The search covers 15 films with (110) faces. The target is an ionisation energy of 7.09 eV with a tolerance of 0.09 eV, and each candidate is calculated singly with WC in SIESTA. The geometries used here come from an earlier relaxation with PBEsol. The band gap of every candidate is known from earlier calculations. The following table collects these values.

```
candidate      crystal structure                    film  band gap (eV)
In2AsP(110)                    –   9 Å, P at the surface          1.000
LaTaN2O(110)                Fmmm                   8.4 Å          1.087
In2PN(110)                Pmc2_1                  16.6 Å          0.416
GaN(110)             zinc blende                   4.9 Å          1.349
MgSiAs2(110)               I-42d                   8.4 Å          0.883
Sc2Si2O7(110)               C2/m                  10.1 Å          4.165
ZrPtGe(110)         half-Heusler                  10.8 Å          0.161
In2AsN(110)                    –   9 Å, N at the surface          0.208
SnC(110)             zinc blende         8.9 Å, H-capped          1.746
ScPdSb(110)         half-Heusler                   4.4 Å          0.596
In2SbAs(110)                   –  9 Å, Sb at the surface          0.726
HgSe(110)            zinc blende                  13.1 Å          0.412
TiRhAs(110)                    –  8 Å, As at the surface          0.167
ZrHfO4(110)               I4_1/a                   3.6 Å          3.649
AlAs(110)            zinc blende                  10.0 Å          0.716
```

Earlier results for films with (110) faces show that a larger band gap mostly goes with a higher ionisation energy. This trend guides the choice of candidates.

MgSiAs2(110) is calculated first. The result is 5.09 eV. The target lies above this value. The next crystal should have a larger band gap, and ZrHfO4(110), at 3.649 eV, is chosen. Its result is 6.07 eV. The value falls short of the target, so the search moves to a larger band gap. The next candidate, Sc2Si2O7(110), has 4.165 eV. It yields 7.13 eV. This is the crystal that was looked for. No further candidate needs to be examined.